Find the biaxial strain in the (001) plane for which the mean nearest-neighbour distance of AlInP2 (P-4m2) is 2.4874 Å, to within 0.0010 Å. The mean nearest-neighbour distance comes from GFN1-xTB calculations in tblite 0.8.0. The available settings are -1, 0, +1 and +2 %. There are no runs at any other setting.

The first calculation, at 0 %, yields 2.4732 Å. We know that stretching a crystal usually moves its atoms apart. With the current value too low, that points to +1 %, and the run there gives 2.4801 Å. On a straight line through the last two results, the target sits at about +2.1 %. At +2 %, the nearest setting, we get 2.4870 Å. That is within the tolerance, so the search stops here.